We want to find the share of Br replaced by I at which LiBr (rock salt) has a longitudinal speed of sound of 3.210 km/s, give or take 0.030 km/s. To get there, we run LAK in VASP. Keep in mind that the choices are 0, 25, 50 and 75 %. We can't do a run at any other setting.

Starting at 25 %, we get 3.614 km/s. The value is above the target, but one run doesn't tell us which way to move. At 50 % we get 3.388 km/s. From a straight line through the last two runs, the target should be around 70 %. We run at 75 %, the nearest available setting, and get 3.204 km/s. That's within the tolerance of the target, so we can stop here.